Selecting from crystals of space group C2/m by their band gaps

This section searches 11 crystals of space group C2/m for a crystal with a band gap of 4.54 eV, to within 0.10 eV. Each candidate in turn is calculated in GPAW with PBEsol+D3(BJ). The crystal structures had been relaxed beforehand with PBE.

Already available for all candidates is the mean atomic mass, listed in the following table.

```
candidate	mean atomic mass (u)
In3Ag5O4	79
AlInAg2O4	53
GaInO3	47
In2Ge2O7	44
In2Au3Bi	172
In3Cu5O4	61
Mg5Te3Se2	66
Li2AlGaO4	22
CuSbS2	62
AuSbS2	96
AlGaO3	29
```

For crystals of space group C2/m, earlier results link a higher mean atomic mass to a smaller band gap in most cases. The choice of the next candidate follows this rule.

The search starts with Mg5Te3Se2. Its band gap is 0.79 eV.

Below the target as it is, this result calls for a crystal with a lower mean atomic mass. The choice falls on Li2AlGaO4, with 22 u, which gives 4.50 eV.

That matches the target of 4.54 eV within the tolerance, so this is the crystal that was looked for.